Crystals of space group I4_1/amd: selection by band gap

Target: a band gap of 2.04 eV, within 0.08 eV. Candidates: 8 crystals of space group I4_1/amd. Each is calculated in turn with AM05, using SIESTA 5.4.2. The geometries come from a prior relaxation with r2SCAN. Already known for every candidate is its mean atomic mass:

```
candidate	mean atomic mass (u)
MgCrO4	23.38
MgHfN2	57.70
TiO2	26.62
CaHfN2	61.65
VO2	27.65
SiGe2	57.78
HfZnN2	67.97
SrCu2O2	49.34
```

Guide: among crystals of space group I4_1/amd, earlier results link a higher mean atomic mass with a smaller band gap in most cases.

First candidate: VO2, with 0.00 eV.

Since the value is too low, the next candidate has a lower mean atomic mass: MgCrO4, with 23.38 u. Result: 1.98 eV.

The search is over: this is the crystal sought. Total: two runs.